The density of NbCrN (P4/nmm) as a function of biaxial strain in the (001) plane: locating the target

This part of the work searches over biaxial strain in the (001) plane for NbCrN (P4/nmm) until its density matches 8.09 g/cm³ to within 0.01 g/cm³, using r2SCAN calculations in the unnamed plane-wave code. Runs are only possible at -1.5, -1, -0.5 and 0 %.

We started at 0 % and got 7.92 g/cm³. Our current value is too low, and stretching a crystal usually lowers its density. That tells us which side to search, so the next setting was −1 %, giving 8.04 g/cm³. Following a straight line through the last two runs, the target should be near −1.42 %. At −1.5 %, the nearest setting available, we get 8.09 g/cm³. With that inside the tolerance, we can stop. The search used three runs altogether.

For reference, the full set of runs follows in the order they were carried out.

```
strain (%)  density (g/cm³)
0                      7.92
−1                     8.04
−1.5                   8.09
```